The aim is to find, by calculation with PBE+D3(BJ) in GPAW, the biaxial strain in the (0001) plane for which the density of WMoTe2Se2 (P3m1) equals 8.780 g/cm³ within 0.020 g/cm³. Calculations are available at 0, +0.75, +1.5 and +2.25 % and at no other settings.

At 0 %, the starting point, the result is 8.822 g/cm³. The value so far is too high. Since stretching a crystal usually lowers its density, the next setting is +0.75 %, which gives 8.718 g/cm³. Although the results for the neighbouring settings 0 % and +0.75 % enclose the target of 8.780 g/cm³, both remain outside the tolerance. The best of them is 0 %, which gives 8.822 g/cm³. By linear interpolation the target would be reached at about +0.30 %.